Search among crystals that contain zinc for a target effective electron mass

This section searches 16 crystals that contain zinc for an effective electron mass of 0.819 mₑ, within 0.030 mₑ. Each candidate is calculated in turn with PBEsol in VASP.

For each candidate, the minimum direct gap is already known from previous calculations. The table collects these values.

```
candidate	minimum direct gap (eV)
Mg4ZnSnO6 (P2/m)	1.3
MgZn2GeO4 (Cm)	1.7
Mg2ZnCdTe4 (P3m1)	1.1
Zn2Cd2TeSe3 (P3m1)	0.5
ZnAl4As4S (R3m)	1.3
MgZnTl2H6 (Fm-3m)	0.8
ZnSe (wurtzite)	1.3
Zn2Ga2O5 (P6_3/mmc)	1.1
MgZn2Te3 (P-4m2)	1.5
ZnSO4 (I-4)	5.2
CsZnCl3 (cubic perovskite)	1.6
Zn4Te3S (P-43m)	1.0
MgZnF4 (Cmmm)	4.8
MgZn2Te3 (Imm2)	1.5
Zn2FeH6 (Fm-3m)	2.0
Zn5HgTe6 (Cm)	0.8
```

Among crystals that contain zinc, a larger minimum direct gap mostly goes with a larger effective electron mass. The search uses this to pick candidates.

Candidate 1 is Mg4ZnSnO6, with an effective electron mass of 0.530 mₑ. The target is higher than this. A larger minimum direct gap is needed. MgZn2GeO4, with 1.7 eV, yields 0.808 mₑ. The result matches the target of 0.819 mₑ within the tolerance. The search ends with this crystal.